For TiNiO3 (R-3), we search for the biaxial strain in the (0001) plane that gives an in-plane stress of -8.63 GPa within 0.90 GPa, using PBE in VASP. A run is possible at -2.4, -1.2, +1.2 and +2.4 %, and at no setting in between or beyond.

At +1.2 %, the first calculation yields 4.33 GPa. The value so far is too high. Since more stretching needs more tensile stress, the search moves to -2.4 %, which gives -9.24 GPa. With this result inside the tolerance, the search is complete.